## Adjusting the biaxial strain in the (0001) plane to reach a set density in Sc4Al3N7 (R-3m)

We sought the biaxial strain in the (0001) plane at which the density of Sc4Al3N7 (R-3m) reaches 4.601 g/cm³ to within 0.020 g/cm³, using PBEsol calculations in VASP. Runs are available at -4.5, -3, -1.5 and 0 % and at no other settings.

An initial calculation at 0 % returned 4.272 g/cm³. The value obtained so far was too low. Since stretching a crystal usually lowers its density, the next run used -1.5 %, which gave 4.377 g/cm³. A straight line through the last two points reaches the target at about -4.7 %. The nearest available setting is -4.5 %, which gave 4.602 g/cm³. The result is within the tolerance, and no further runs were needed. In total the search took three runs.